Which of 9 crystals that contain sulfur reaches a volume per atom of 24.2 Å³, within 0.3 Å³? Candidates are calculated one after another with SCAN in VASP.

Candidates and their mean atomic mass, known beforehand:

| candidate | mean atomic mass (u) |
|---|---|
| Cd4SeS3 (P-43m) | 78.1 |
| Hg4SeS3 (P3m1) | 122.2 |
| CaS (rock salt) | 36.1 |
| KNbS3 (cubic perovskite) | 45.6 |
| BaTiS3 (P4mm) | 56.3 |
| Pb2TeS (P4/mmm) | 143.5 |
| TiS2 (P4_2/mnm) | 37.3 |
| Mg2SeS (R3m) | 39.9 |
| Ca4Te3S (Pm-3m) | 71.9 |

For crystals that contain sulfur, earlier results link a higher mean atomic mass to a larger volume per atom in most cases. This trend guides which candidate comes next.

The search starts with Ca4Te3S: volume per atom is 30.2 Å³. The result is above target. Next is CaS, with a lower mean atomic mass of 36.1 u, giving 23.1 Å³. The last two results, joined by a straight line, point to a mean atomic mass of about 41.6 u. Next is Mg2SeS (39.9 u): 24.2 Å³. The target is met within the tolerance, and this crystal ends the search.